Sought is the strain along [111] under uniaxial stress that brings the volume per atom of VAg3 (Cu3Au type) to 17.74 Å³, to within 0.01 Å³, as calculated with PBE in Quantum ESPRESSO 7.5. The setting must be one of -1, -0.5, 0, +0.5 and +1 %, as no other runs are possible.

The first run, at 0 %, gives 17.67 Å³. The value so far is too low. Since stretching a crystal usually gives it more volume, the next setting is +0.5 %, which gives 17.70 Å³. The straight line through the last two points meets the target near +1.17 %. Next, then, is +1 %, with 17.74 Å³. The search therefore ends here, after three runs, with a result close enough to 17.74 Å³.